# Which of the crystals that contain lead has the minimum direct gap we are after

Among 12 crystals that contain lead, I looked for one with a minimum direct gap of 0.302 eV, within 0.060 eV, calculating one at a time with LDA in FLEUR MaX-R8.1. All structures had been relaxed beforehand with PBE+D3(BJ).

Below is the mean atomic mass of each candidate, which was known beforehand.

| candidate | structure | mean atomic mass (u) |
|---|---|---|
| PbI2 | R-3m | 154 |
| SnPbO2 | P4mm | 89 |
| SnPbI4 | P2/m | 139 |
| PbI2 | CdI2 type | 154 |
| SnPbO2 | P4/nmm | 89 |
| ZrPbBr2O2 | P4mm | 82 |
| PbBi4Te7 | P-3m1 | 161 |
| HgPb2I6 | P3m1 | 153 |
| CaPb2I6 | P3m1 | 135 |
| HgPbSe2 | R3m | 141 |
| PbO | Pbcm | 112 |
| MgPbBr2Cl2 | Cm | 77 |

For crystals that contain lead, previous results suggest that the mean atomic mass and the minimum direct gap mostly move in opposite directions. Candidates with a higher mean atomic mass should therefore have a smaller minimum direct gap, and I chose on that basis.

1. Starting with SnPbI4, I got a minimum direct gap of 1.728 eV.
2. Since the result was too high, I moved to a crystal with a higher mean atomic mass, PbBi4Te7 (161 u), and got 0.276 eV.

That matches the target of 0.302 eV, so the search among the crystals ended here after two runs.